Looking for the biaxial strain in the (001) plane that puts the maximum atomic spin moment of FeCoCuPd (Pmmm) at 2.882 μB to within 0.004 μB, using PBEsol calculations in VASP 6.6.1. The available settings are limited to -3, -1.5, 0, +1.5 and +3 %, and the answer must be sought among these.

The first run, at +3 %, gives 2.956 μB. Since the first run already used an extreme setting and its value was too high, the search can only move one way. +1.5 % is next and gives 2.939 μB. Drawing a straight line through the last two points puts the target near −3.5 %. So next is −3 %: 2.870 μB. With the target between −3 % and +1.5 %, the next run is at 0 %. It gives 2.916 μB. The results at −3 % and 0 % fall on either side of the target, so we picked −1.5 % in between: 2.892 μB. No setting hits the target. −3 % and −1.5 % are neighbours and their results bracket 2.882 μB, yet both miss the tolerance. Best of the two is −1.5 % with 2.892 μB. Interpolating linearly, the target would be reached at about −2.2 %.